Out of 9 crystals of four elements we seek one whose effective hole mass is 2.7 mₑ to within 0.1 mₑ, computing the effective hole mass for one candidate at a time with PBEsol in Quantum ESPRESSO. Before the search starts, the band gap of the candidates is already available from earlier calculations. The values are collected here.

| candidate | structure | band gap (eV) |
|---|---|---|
| ScAl4Ga3N8 | Pm | 3.0 |
| NaLiGa2Te4 | P-42c | 0.9 |
| CaZrAl2O6 | P4/mmm | 1.8 |
| Ca6Ge2SO | C2/m | 0.6 |
| Mg2SiGeO6 | Cm | 3.4 |
| Cd4P6ICl | C2 | 1.1 |
| AlGa7As5P3 | Pm | 0.9 |
| KSr2AsBr2 | P-6m2 | 0.6 |
| YSc4Al3N8 | Pm | 0.4 |

Earlier results for crystals of four elements show that those with a larger band gap mostly have a larger effective hole mass. This guides the choice of the next candidate.

CaZrAl2O6 is calculated first, and its effective hole mass is 0.8 mₑ. The result lies below the target, which points to a larger band gap. The next candidate is Mg2SiGeO6, with 3.4 eV, and it gives 2.7 mₑ. That is within the tolerance, so this is the crystal the search was meant to find.